A screen of crystals that contain oxygen for a chosen band gap

Which of 10 crystals that contain oxygen has a band gap of 3.594 eV, within 0.100 eV? We calculate the band gap with PBE+D3 in GPAW 26.7.0, one candidate at a time. Geometry: relaxed with PBEsol before the calculations shown here. The table below gives the mean atomic mass of all candidates. These values are known beforehand.

```
candidate	mean atomic mass (u)
ZnCdO2 (P3m1)	52.45
Zn4Se3O (P-43m)	64.30
SnO2 (I4_1/amd)	50.24
In2AgAuO4 (P-6m2)	74.81
SnO2 (rutile)	50.24
Si3GeO8 (C2)	23.74
ZnGa2O4 (spinel)	38.40
BaNaCeAsO6 (F-43m)	47.14
CdSnO3 (R32)	55.82
In2O3 (Pbcn)	55.53
```

Earlier results for crystals that contain oxygen show that a higher mean atomic mass mostly goes with a smaller band gap. This guides the choice.

1. We start with Si3GeO8. The result is 4.852 eV.
2. Too high. We move to a higher mean atomic mass and pick BaNaCeAsO6, whose mean atomic mass is 47.14 u. This gives 1.767 eV.
3. A straight line through the last two results reaches the target at a mean atomic mass near 33.28 u. The closest candidate still left is ZnGa2O4 (38.40 u), which gives 2.594 eV.

The search ends here without a match. The results so far and the search rule place the wanted mean atomic mass between 23.74 u and 38.40 u. No untried candidate falls in that range. The closest result is that of ZnGa2O4, at 2.594 eV.